Share of S replaced by Se and the volume per atom of MgS (rock salt)

For MgS (rock salt), the question was at which share of S replaced by Se its volume per atom would equal 20.3 Å³, within 0.1 Å³. It was answered with r2SCAN calculations run in VASP. No runs were possible at settings other than 0, 50, 75 and 100 %.

The starting point was 50 %, where the value came out as 19.0 Å³. The result lay below the target, and a second point was needed to find the direction. At 0 % the value was 17.5 Å³. The straight line through the two latest points met the target at about 93 %. At 100 %, the nearest available setting, the result was 20.4 Å³. This met the target within the tolerance. In all, three runs were made.